Setting the strain normal to the plane of HfSnO4 (Cmmm) by variation of biaxial strain in the (001) plane

A search was made for the biaxial strain in the (001) plane that brought the strain normal to the plane of HfSnO4 (Cmmm) to 0.49 %, within 0.07 %, using calculations with PBEsol in ABINIT 10.8.3. Runs were possible only at the following settings: -1, -0.5, +0.5 and +1 %.

At -1 %, the initial calculation yielded 0.69 %. The current value was too high, and because a crystal that is stretched in a plane usually gets thinner across it, the search turned to the side this implied. At +0.5 % the result was -0.29 %. A linear estimate from the last two runs placed the target near -0.69 %. The run was made at the closest available setting, -0.5 %, and gave 0.34 %. Although the settings -1 % and -0.5 % were neighbours whose results enclosed the target of 0.49 %, neither result fell within the tolerance. The nearest value, 0.34 %, came from -0.5 %. A linear estimate between the two put the target at about -0.71 %.

The table below lists each of these runs in the order in which it was performed.

```
strain (%)  normal strain (%)
-1                       0.69
0.5                     -0.29
-0.5                     0.34
```